Among 10 films with (110) faces that contain palladium, we search for one whose net spin moment per atom equals 1.2 μB to within 0.1 μB. Each candidate is calculated in turn with PBEsol in Quantum ESPRESSO 7.5. As a starting point, the following table gives the density of states near the Fermi level of each candidate, taken from earlier calculations.

| candidate | crystal structure | film | DOS within 0.2 eV of the Fermi level (states/eV per atom) |
|---|---|---|---|
| Fe2PdPt(110) | Pmmm | 6.5 Å | 0.9 |
| MnCoNiPd(110) | Pmm2 | 6.4 Å | 0.9 |
| Ni3Pd(110) | Pmmm | 6.2 Å | 1.8 |
| Co5Pd2(110) | – | 9 Å, Pd at the surface | 1.1 |
| CoNi2Pd2(110) | I4mm | 3.7 Å | 1.5 |
| Fe3Pd(110) | Fm-3m | 8.3 Å | 0.9 |
| MnFeNiPd(110) | P4mm | 7.6 Å | 0.8 |
| Co2NiPd(110) | Pmmm | 4.2 Å | 1.2 |
| Co3PdPt2(110) | – | 11 Å, Pd at the surface | 1.3 |
| Mn2PdPt(110) | Pmmm | 4.4 Å | 0.5 |

Among films with (110) faces that contain palladium, a higher density of states near the Fermi level has mostly gone together with a smaller net spin moment per atom in earlier results, and the search makes use of this.

We begin with Fe3Pd(110), for which the calculation gives 2.2 μB.

Since the value is too high, we move to a crystal with a higher density of states near the Fermi level, namely CoNi2Pd2(110) at 1.5 states/eV per atom. Its result is 0.9 μB.

A linear estimate from the last two results suggests a density of states near the Fermi level near 1.4 states/eV per atom. The closest remaining candidate is Co3PdPt2(110), with 1.3 states/eV per atom, which yields 1.2 μB.

The search thus ends with this crystal, which matches the target of 1.2 μB within the tolerance. In total it took three runs.